Question: which biaxial strain in the (010) plane gives Cs2Pb2Br5Cl (Fmm2) a minimum direct gap of 1.668 eV, to within 0.008 eV? Runs with VASP 6.6.1 at the rev-vdW-DF2 level settle it. Relaxation of the structures was done earlier with PBEsol. Runs are available only at -2.4, -1.6, -0.8 and 0 %.

The first run, at 0 %, gives 1.772 eV. Since the first run was already at an end of the range and came out too high, all remaining settings lie on one side. −1.6 % is next and gives 1.671 eV. That is within tolerance, so no further run is needed. The search took two runs.